Here it is shown how one of 10 crystals that contain calcium can be found with a volume per atom within 0.500 Å³ of 14.257 Å³. Each calculation is made with rev-vdW-DF2 in VASP 6.6.1 and covers a single candidate. The following table lists the mean atomic mass of each candidate, which is already known.

| candidate | structure | mean atomic mass (u) |
|---|---|---|
| CaCuSnO3 | P4mm | 45.1 |
| CaSi2 | I4/mmm | 32.1 |
| Ca3SiS | P3m1 | 36.1 |
| CaC2 | I4/mmm | 21.4 |
| Ca2Zr2Te3Se3 | Amm2 | 88.2 |
| CaCu2Si2 | I4/mmm | 44.7 |
| CaGe2 | I4/mmm | 61.8 |
| Ca2MgSe3 | Immm | 56.9 |
| Ca2TaBiO6 | Pmm2 | 56.6 |
| Ca3Cu2Cl2O4 | I4/mmm | 34.7 |

The choice of candidates can be guided by earlier results for crystals that contain calcium. In those, the volume per atom was mostly larger when the mean atomic mass was higher.

First, CaGe2 is calculated, and a value of 24.253 Å³ is found. The value is too high. The next candidate is therefore Ca3Cu2Cl2O4, whose mean atomic mass of 34.7 u is lower, and 14.294 Å³ is found for it. This result lies within the tolerance, and the search among the crystals is stopped here after two runs.